For CrMoSb4 (P2/m), the biaxial strain in the (001) plane is sought at which the volume per atom equals 22.90 Å³ within a tolerance of 0.02 Å³. The calculations are done with PET-OMat-S in UPET. Only the settings -1.5, -1, -0.5 and 0 % are available for the runs.

The first run, at 0 %, gives 23.38 Å³.

The result so far is too high, and since stretching a crystal usually gives it more volume, the setting -0.5 % is the appropriate next step. It gives 23.21 Å³.

A linear estimate from the last two results places the target at about -1.41 %. The closest setting available, -1.5 %, gives 22.90 Å³.

The result agrees with the target of 22.90 Å³ within the tolerance, so the search is complete after three runs.

The runs described above are listed in the table below, in the order in which they were carried out.

| strain (%) | volume per atom (Å³) |
|---|---|
| 0 | 23.38 |
| -0.5 | 23.21 |
| -1.5 | 22.90 |